### Finding the strain along [001] under uniaxial stress that gives Sc2InN3 (I4/mmm) a target maximum zone-centre phonon frequency without LO shift

The task is to find the strain along [001] under uniaxial stress that gives Sc2InN3 (I4/mmm) a maximum zone-centre phonon frequency without LO shift of 573 cm⁻¹, to within 1 cm⁻¹. The runs use PBE in GPAW 26.7.0. Calculations are available only at the following settings: -2.25, -1.5, -0.75 and 0 %.

A first calculation at 0 % yields 563 cm⁻¹. The opening run took the outermost setting and fell short of the target. This leaves a single direction open. Moving to -1.5 % gives 582 cm⁻¹. The linear estimate from the last two runs is about -0.79 %. We take -0.75 %, the nearest setting available, and obtain 572 cm⁻¹. The run at -0.75 % gives 572 cm⁻¹, which meets the target. That ends the search after three runs.

All runs from this section are collected in the following table in the order they were carried out.

```
strain (%)  max. phonon at Γ, no LO shift (cm⁻¹)
0                                            563
-1.5                                         582
-0.75                                        572
```